For Ag (fcc), the aim is to find the volume per atom at which the pressure comes to -0.5 GPa within 0.9 GPa. Calculations with BLYP, carried out in the unnamed code, settle the matter. It should be kept in mind that the available settings are restricted to 16.983, 19.299, 20.843 and 21.615 Å³, and no calculation can be performed between or beyond them.

The search opens with a run at 21.615 Å³, which gives -5.6 GPa. It is known that a smaller volume means a higher pressure. With the current value too low, this fixes the side on which the search must continue, and the run with 20.843 Å³ returned -4.2 GPa. Taking the last two results as lying on a straight line gives an estimate of about 18.80 Å³ for the target. The closest setting available is 19.299 Å³, where the calculation gives 0.0 GPa. The result falls within the tolerance of the target, and the search is complete after three runs.